Using PBE+D3 calculations in CP2K 2026.2, one crystal at a time, we look among 10 films that contain selenium for an electron affinity of 3.87 eV, within 0.05 eV. Before these calculations, the structures were relaxed with PBE, a different method. Earlier calculations give the band gap of each candidate, as listed in the table below.

```
candidate          crystal structure                     film  band gap (eV)
Sb4Te3Se3(110)                  C2/m                    7.0 Å           0.85
Zn3Te2Se(10-10)                    –  11 Å, Se at the surface           1.39
CuBiSeO(100)                  P4/nmm                    7.9 Å           0.49
BaSeS(010)                        Cc                    4.9 Å           1.56
Cd3HgSe2S2(010)                   Cm                    8.6 Å           1.38
ZnCdTeSe(11-20)                  R3m                    4.4 Å           2.15
Bi3SbTe5Se(010)                   Cm                    8.6 Å           0.84
Cd5Te2Se2S(11-20)                R3m                    8.9 Å           1.34
BaSe(110)                  rock salt                   14.1 Å           1.69
ZnIn2Se4(101)                  I-42m                    5.2 Å           1.38
```

For films that contain selenium, earlier results indicate that band gap and electron affinity mostly run against each other. A larger band gap tends to mean a smaller value of electron affinity, and we let this steer the search.

First we calculate ZnIn2Se4(101) and obtain an electron affinity of 4.89 eV. This is too high, so we turn to a crystal with a larger band gap: ZnCdTeSe(11-20), whose band gap is 2.15 eV. It gives 3.31 eV. The straight line through the two latest results meets the target at a band gap of about 1.88 eV. Among the remaining crystals BaSe(110), with 1.69 eV, is closest, and its result is 2.21 eV. Contrary to our rule of thumb, BaSe(110) takes us further from the target. Clearly the band gap does not decide everything, and the search goes on. Since the result is too low, we choose Zn3Te2Se(10-10), whose band gap of 1.39 eV is smaller. The calculation gives 4.09 eV. The value lies above the target, so the next candidate should have a larger band gap. We take BaSeS(010), with 1.56 eV, and obtain 3.83 eV. With this result the search ends, since the crystal matches the target of 3.87 eV.